### Finding a crystal with the right formation energy among crystals of space group P4/mmm that contain tungsten

Here we search 9 crystals of space group P4/mmm that contain tungsten for one with a formation energy of -0.28 eV/atom, with a tolerance of 0.04 eV/atom. Each step is a PET-MAD-S 1.6 calculation in UPET for a single candidate. Earlier calculations give the mean nearest-neighbour distance for every candidate, as shown in the following table.

| candidate | mean nearest-neighbour distance (Å) |
|---|---|
| RbWN2F | 2.1801 |
| PtRhW6 | 2.7873 |
| Cs4WSnCl12 | 2.6950 |
| RbWP2F | 2.4908 |
| TiW3 | 2.7442 |
| TiIr2W | 2.7307 |
| RuW | 2.7306 |
| Ti3Al2W | 2.7387 |
| RbWAs2F | 2.5325 |

A useful pattern from earlier results: among crystals of space group P4/mmm that contain tungsten, a larger mean nearest-neighbour distance mostly comes with a higher formation energy. We will use this as a guide. First up is PtRhW6, for which we obtain 0.09 eV/atom. Too high. The next candidate should have a smaller mean nearest-neighbour distance, so we take Cs4WSnCl12, at 2.6950 Å, and get -1.71 eV/atom. A linear estimate from the last two results suggests a mean nearest-neighbour distance of about 2.7683 Å. Among the crystals still left, TiW3 is nearest, at 2.7442 Å. Its result is -0.08 eV/atom. From a linear estimate through the last two points, the target lay near a mean nearest-neighbour distance of 2.7382 Å. The nearest candidate left was Ti3Al2W, with 2.7387 Å. Its result was -0.30 eV/atom. This lies within the tolerance, so the search ends with this crystal.